The task: among 10 films with (110) faces, find one with a work function of 2.354 eV, within 0.080 eV. Each candidate takes an r2SCAN calculation in VASP 6.6.1, run one after another. The table below lists the mean nearest-neighbour distance of every candidate, taken from earlier calculations.

| candidate | crystal structure | film | mean nearest-neighbour distance (Å) |
|---|---|---|---|
| Ti2AlCu(110) | Pmmm | 9.2 Å | 2.653 |
| HfTaB2(110) | P4/mmm | 9.3 Å | 2.301 |
| AlPt(110) | CsCl type | 8.6 Å | 2.579 |
| Mo(110) | bcc | 6.6 Å | 2.665 |
| LaB6(110) | Pm-3m | 8.8 Å | 1.870 |
| YIr(110) | CsCl type | 4.8 Å | 2.803 |
| ScS(110) | rock salt | 3.6 Å | 2.454 |
| GaFe(110) | CsCl type | 6.1 Å | 2.538 |
| ScZn(110) | CsCl type | 11.7 Å | 2.859 |
| Ra(110) | bcc | 10.7 Å | 4.496 |

Earlier results for films with (110) faces show that those with a larger mean nearest-neighbour distance mostly have a smaller work function. We use this to guide the choice.

1. Candidate one is ScS(110), and its work function is 3.003 eV.
2. Since the value is too high, the next candidate has a larger mean nearest-neighbour distance: YIr(110) with 2.803 Å, giving 3.482 eV.
3. The rule of thumb fails for YIr(110): its result moved away from the target. The mean nearest-neighbour distance is not the whole story, so we go on. To come down, we choose ScZn(110), whose mean nearest-neighbour distance is larger, at 2.859 Å. Its result is 3.938 eV.
4. ScZn(110) does not follow the rule of thumb, since its result is further from the target. So mean nearest-neighbour distance is only a rough guide, and the search continues. To come down, we choose Ra(110), whose mean nearest-neighbour distance is larger, at 4.496 Å. Its result is 2.301 eV.

That is close enough to the target of 2.354 eV, so this crystal is the answer.